The question was at which share of S replaced by Te the maximum zone-centre vibration frequency of SiS2 (Ibam) comes to 560.2 cm⁻¹, within 10.0 cm⁻¹. I answered it by calculations with optPBE-vdW in VASP. Runs are possible only at the following settings: 0, 25, 50, 75 and 100 %.

A first run at 75 % gave a value of 490.6 cm⁻¹. This value is too low. As one run does not show which way to go, I tried 100 % next, which gave 390.6 cm⁻¹.

The last two runs, joined by a straight line, suggest about 58 %. At 50 %, the nearest setting available, the result was 525.5 cm⁻¹. Since the last step helped but did not go far enough, I continued to 25 %, which gave 556.8 cm⁻¹. At 25 % the value of 556.8 cm⁻¹ meets the target of 560.2 cm⁻¹, and the search was complete after four runs.